Our goal here is a density of 11.71 g/cm³ for NaAu2 (cubic Laves), within 0.06 g/cm³. We vary the pressure and calculate each setting with PET-MAD-S 1.6 in UPET. We can only run calculations at 0, 2.5, 5, 7.5 and 10 GPa, so those are the settings we have to work with.

The first run, at 0 GPa, gives 11.37 g/cm³. Right now we are too low. Here the physics helps: pressure raises the density. That points us to 5 GPa, which gives 12.05 g/cm³.

The linear estimate from the last two runs puts the target at about 2.5 GPa. So we go to 2.5 GPa, the nearest setting we have, which gives 11.73 g/cm³. Close enough: the result sits within the tolerance, so the search ends here.